Screening films that contain gallium by band gap

We search among 16 films that contain gallium for one with a band gap of 0.40 eV within 0.09 eV, computing one candidate at a time with r2SCAN in VASP 6.6.1.

The following table gives the mean nearest-neighbour distance of the candidates, as obtained in earlier calculations.

| candidate | crystal structure | film | mean nearest-neighbour distance (Å) |
|---|---|---|---|
| YGa3(111) | Cu3Au type | 9.7 Å | 2.90 |
| Ga4Sb3As(010) | Cm | 8.5 Å | 2.54 |
| Ga2In3As5(11-20) | R3m | 8.4 Å | 2.51 |
| AlGa2B3N6(010) | Cm | 4.3 Å | 1.58 |
| Al2GaAs3(11-20) | P3m1 | 4.0 Å | 2.39 |
| Al2GaIn2P5(11-20) | R3m | 6.0 Å | 2.37 |
| Sc5GaN6(010) | C2/m | 4.7 Å | 2.16 |
| Al2GaInTe3Se(010) | Immm | 5.8 Å | 2.79 |
| LuGa3(111) | Cu3Au type | 9.6 Å | 2.87 |
| AlGa4As5(11-20) | R3m | 6.0 Å | 2.44 |
| MgScGa(110) | half-Heusler | 6.8 Å | 2.74 |
| GaB2N3(100) | Imm2 | 4.1 Å | 1.55 |
| Al3Ga2Sb4P(11-20) | R3m | 6.4 Å | 2.56 |
| ScAl2GaO6(10-10) | P-3m1 | 5.4 Å | 1.85 |
| LaGa3Cu(100) | I4mm | 6.4 Å | 2.61 |
| GaRu3(100) | I4/mmm | 7.4 Å | 2.55 |

Among films that contain gallium, a larger mean nearest-neighbour distance has mostly gone together with a smaller band gap in earlier results, and the search makes use of this.

Candidate one is Ga2In3As5(11-20), which yields 1.30 eV. Since the result is too high, we go to a larger mean nearest-neighbour distance: YGa3(111), at 2.90 Å, gives 0.00 eV. The last two results define a line that meets the target at a mean nearest-neighbour distance of roughly 2.78 Å. We choose Al2GaInTe3Se(010), with 2.79 Å, and get 0.00 eV. Too low. Next comes LaGa3Cu(100), with a smaller mean nearest-neighbour distance of 2.61 Å. We obtain 0.00 eV. Since the result is too low, we go to a smaller mean nearest-neighbour distance: Ga4Sb3As(010), at 2.54 Å, gives 0.91 eV. The result lies above the target. We move to a larger mean nearest-neighbour distance and choose Al3Ga2Sb4P(11-20) (2.56 Å), which yields 0.36 eV. This crystal matches the target of 0.40 eV, and the search stops after six runs.